## Identifying a crystal of suitable Young's modulus among crystals that contain strontium

The task is to identify which of 13 crystals that contain strontium reaches a Young's modulus of 36.6 GPa within 9.0 GPa. Calculations with r2SCAN in VASP treat one candidate at a time. The formation energy of the candidates, as obtained in earlier calculations, is summarised in the following table.

| candidate | formation energy (eV/atom) |
|---|---|
| SrCd2Sb2 (P-3m1) | -0.65 |
| SrCd2Bi2 (P-3m1) | -0.50 |
| BaSrZr2O6 (P4/mmm) | -3.62 |
| SrCd2As2 (P-3m1) | -0.78 |
| SrSe (rock salt) | -2.38 |
| SrO (P6_3/mmc) | -2.93 |
| SrCd2P2 (P-3m1) | -0.74 |
| SrHfO3 (cubic perovskite) | -3.72 |
| SrCa3 (Cu3Au type) | 0.01 |
| Sr2LuFeO6 (Fm-3m) | -2.76 |
| SrCaO2 (P-3m1) | -3.10 |
| Sr4H3F5 (P-43m) | -2.90 |
| BaSrNbAlO6 (F-43m) | -3.31 |

Among crystals that contain strontium, a higher formation energy mostly goes with a smaller value of Young's modulus, according to earlier results. The search makes use of this. The first candidate is Sr2LuFeO6, with a Young's modulus of 215.3 GPa. To bring the value down, the next candidate is SrCa3, with a higher formation energy of 0.01 eV/atom. Its result is 19.2 GPa. A straight line through the previous two results reaches the target at a formation energy of about -0.24 eV/atom. Calculating SrCd2Bi2, the closest remaining candidate at -0.50 eV/atom, gives 41.2 GPa. This crystal fulfils the condition, which concludes the search.